The aim was to find the pressure for which PdIrGe (P6_3/mmc) has a volume per atom of 14.3 Å³, to a tolerance of 0.1 Å³. Calculations were carried out with PBEsol in Quantum ESPRESSO 7.5. Runs are available at 0, 4, 8 and 16 GPa and at no other settings.

The search started at 16 GPa, where the value obtained was 13.5 Å³.

The value obtained so far was too low. Since pressure lowers the volume per atom, the next run used 8 GPa, which gave 13.9 Å³.

A linear estimate based on the last two runs places the target near 0.0 GPa. We therefore calculated at 0 GPa, the closest available setting, and obtained 14.3 Å³.

With this value inside the tolerance, the search was concluded.